This record addresses the following question: at which pressure does the mean nearest-neighbour distance of GeSnC14 (P-4m2) reach 1.6588 Å, within 0.0010 Å? The answer is determined by calculations with PBE in the unnamed plane-wave code. Calculations are available only at the following settings: 0, 4, 8 and 16 GPa.

A first calculation at 16 GPa gives 1.6463 Å. As pressure usually brings the atoms closer together, and the value obtained so far was too low, the search continued with 4 GPa. The result was 1.6652 Å. A linear estimate from the last two results places the target near 8.1 GPa. The closest setting, 8 GPa, gives 1.6586 Å. As the result falls within the tolerance, the search is complete.